**Which of the crystals that contain nickel has the wanted longitudinal speed of sound**

This entry records a search among 13 crystals that contain nickel for a longitudinal speed of sound of 5.11 km/s, within 0.06 km/s. I run EAM in LAMMPS for one candidate at a time. Below is the mean nearest-neighbour distance of each candidate, taken from earlier calculations.

```
candidate,structure,mean nearest-neighbour distance (Å)
NiCu2Ag,R3m,2.57
CoNi6Pt,Fm-3m,2.51
NiAg2,Immm,2.76
FeCoNi,Pmc2_1,2.50
NiAu3,Cu3Au type,2.80
Fe2NiPt,P4/mmm,2.53
AlNi,CsCl type,2.45
Fe2NiCu4Pt,Amm2,2.51
TiNi,CsCl type,2.64
Ni2Pd,C2/c,2.55
Fe4Co3Ni,I4/mmm,2.45
Fe2Co5Ni3,P3m1,2.50
Co6NiPd,Pmn2_1,2.51
```

The choice is guided by earlier results for crystals that contain nickel, where a larger mean nearest-neighbour distance has mostly come with a lower longitudinal speed of sound.

My first calculation is for Fe2NiCu4Pt. The result is 4.31 km/s.

The value falls short, so the next candidate is AlNi, with the smaller mean nearest-neighbour distance of 2.45 Å. I get 6.34 km/s.

The result is too high. Next is FeCoNi, whose mean nearest-neighbour distance is larger at 2.50 Å, and it gives 5.10 km/s.

FeCoNi meets the target with 5.10 km/s, after three runs.